Among 8 crystals of four elements, one with a mean nearest-neighbour distance of 2.149 Å, within 0.030 Å, was to be found. Candidates were calculated one at a time with SevenNet-0 in SevenNet. The mean atomic mass is already known for every candidate and is listed below:

```
candidate,structure,mean atomic mass (u)
HfVCN,I-4m2,63.9
TiNbAl2Ru4,P4/mmm,74.9
Li2NbOsO6,R-3,39.3
Cs2CuAuO2,C2/m,93.1
Re2WMoO12,P4mm,52.8
BaCaRu2O6,I-42m,47.6
CsRbGe2Br6,P4/mmm,84.3
KNaBi2O6,R3,57.6
```

Among crystals of four elements, earlier results indicate that the mean nearest-neighbour distance is mostly larger where the mean atomic mass is higher. This served as a guide in the search.

The first candidate taken was Li2NbOsO6, and its mean nearest-neighbour distance came out as 1.982 Å. To bring the result up, BaCaRu2O6 was taken next, as its mean atomic mass of 47.6 u is higher. It gave 2.133 Å. With this value the target of 2.149 Å is reached within the tolerance, and this crystal was taken as the answer after two runs.